The aim is to identify which of 9 crystals of space group I4_1/amd has a density of 2.492 g/cm³ within 0.300 g/cm³. Candidates are calculated one after another with PBE in VASP.

Before the search, the mean atomic mass of each candidate is already available, as shown in the following table.

| candidate | mean atomic mass (u) |
|---|---|
| BeTe2 | 88.1 |
| Ho4S | 138.4 |
| Ge2Sb | 89.0 |
| Ba2Na | 99.2 |
| Au | 197.0 |
| Na2Ga | 38.6 |
| DyAgH2 | 68.1 |
| Be | 9.0 |
| Sr | 87.6 |

Earlier results for crystals of space group I4_1/amd show that those with a higher mean atomic mass mostly have a higher density. This is used to guide the choice of candidates.

A first calculation is made for BeTe2, yielding 6.372 g/cm³. The last result exceeds the target. A candidate with a lower mean atomic mass is therefore calculated: Na2Ga (38.6 u), which yields 2.303 g/cm³. This is within the tolerance around the target of 2.492 g/cm³, so this crystal is the one sought. The search is ended after two runs.